The question is which of 12 crystals of three elements has a density of 2.762 g/cm³, within 0.300 g/cm³. We calculate the density for one candidate at a time, with SevenNet-0 in SevenNet 0.13.0.

We already know the mean atomic mass of all candidates, as listed here.

| candidate | structure | mean atomic mass (u) |
|---|---|---|
| TiSn3Te8 | R-3m | 118.73 |
| TaW2C3 | P-6m2 | 97.44 |
| CaCu2Sn2 | I4/mmm | 80.92 |
| TaInO4 | P2/c | 59.96 |
| ZrSeO | P2_13 | 62.06 |
| Li8VO6 | R-3 | 13.50 |
| NbVC | P2_1/m | 51.95 |
| GeSn3O8 | Cmmm | 46.40 |
| Sb4S5O5 | P-1 | 51.95 |
| TaNbC2 | Imma | 74.47 |
| NiCO3 | R-3c | 23.74 |
| CoNiGe2 | Pmn2_1 | 65.72 |

For crystals of three elements, earlier results indicate that the density is mostly higher when the mean atomic mass is higher. The next candidate is chosen with this in mind.

The first calculation, for TaInO4, gives 7.946 g/cm³.

The value exceeds the target. A candidate with a lower mean atomic mass is Li8VO6 (13.50 u), and its result is 2.648 g/cm³.

That meets the target of 2.762 g/cm³, so the search stops with this crystal.